Runs with PBE+D3(BJ) in GPAW 26.7.0 are used to pin down the biaxial strain in the (0001) plane at which the minimum direct gap of Al2SeS (P-6m2) equals 2.36 eV, to within 0.01 eV. Runs can only be done at -1.6, -0.8, 0, +0.8 and +1.6 %. Nothing in between is available.

We begin at 0 %, which gives 2.33 eV.

The result falls short of the target, but one run alone says nothing about the direction, so +0.8 % is tried next and gives 2.19 eV.

Moving that way took us away from the target. At −1.6 %, on the other side, the result is 2.36 eV.

This meets the target of 2.36 eV to within the tolerance, and the search ends.